Here it is shown how the strain along [001] under uniaxial stress can be found at which the Fermi velocity of Ge2SnPb (Pmm2) equals 5.193 ×10⁵ m/s to within 0.030 ×10⁵ m/s. Each run is a calculation with PBE in GPAW. Calculations can be run only at the following settings: -1.6, -0.8, 0, +0.8 and +1.6 %.

The first run is made at 0 %, and a value of 5.341 ×10⁵ m/s is obtained. So far the value is too high. One run is not enough to show which way to go, so the calculation is repeated at −1.6 %, giving 5.063 ×10⁵ m/s. A straight line through the last two runs reaches the target at about −0.85 %. The nearest setting available is −0.8 %, where 5.177 ×10⁵ m/s is obtained. The difference from the target, 5.193 ×10⁵ m/s, is now within the tolerance, so the search can be ended.